Finding the pressure that gives Sn2TeSe2S (P3m1) a target density

At which pressure does the density of Sn2TeSe2S (P3m1) reach 6.401 g/cm³, within 0.040 g/cm³? I answer this with LDA calculations in CP2K. My calculations cover 0, 2, 4 and 6 GPa and nothing else.

I start at 0 GPa, which gives 6.105 g/cm³.
The value so far is too low. Since pressure raises the density, I moved to 2 GPa, which gave 6.384 g/cm³.
It meets the target of 6.401 g/cm³ within the tolerance, so I made no further runs.